Calculations with PET-MAD-S 1.6 in UPET are carried out on 12 crystals that contain potassium, one at a time, to find one with a Young's modulus of 39.54 GPa, within 1.00 GPa. For all candidates, the mean nearest-neighbour distance has already been calculated. The values are collected below.

```
candidate                 mean nearest-neighbour distance (Å)
CsKCa2Sb2 (Pmmm)                                         3.35
KTiPBr2 (P-6m2)                                          2.64
K2PbBr6 (P4/mnc)                                         2.88
K8SbP5 (Amm2)                                            2.93
K4CdSb2 (R-3m)                                           3.19
K3NaAl2In2 (P-4m2)                                       3.27
Rb2KScH6 (Fm-3m)                                         2.29
K6NbVSe8 (R3)                                            2.70
KMgF3 (cubic perovskite)                                 2.15
KI (CsCl type)                                           3.71
K6Au2Si3Ge5 (Pm)                                         2.79
K6HgTe4 (P6_3mc)                                         3.22
```

For crystals that contain potassium, previous results indicate that the Young's modulus is mostly lower where the mean nearest-neighbour distance is larger. The next candidate is chosen on this basis.

The first calculation is carried out for K8SbP5 and yields a Young's modulus of 29.81 GPa.

Since the result falls short of the target, the next candidate should have a smaller mean nearest-neighbour distance. K6Au2Si3Ge5, at 2.79 Å, is selected and yields 30.48 GPa.

Being below the target, this result points to a crystal with a smaller mean nearest-neighbour distance. K6NbVSe8, whose mean nearest-neighbour distance is 2.70 Å, gives 14.01 GPa.

The calculation for K6NbVSe8 moves the result away from the target. Since this contradicts the rule of thumb, the mean nearest-neighbour distance cannot be the only relevant factor. The search proceeds with the remaining candidates. As the result is too low, a candidate with a smaller mean nearest-neighbour distance is taken next. For Rb2KScH6 (2.29 Å), the calculation gives 39.31 GPa.

This is the crystal that was sought, and the search concludes here.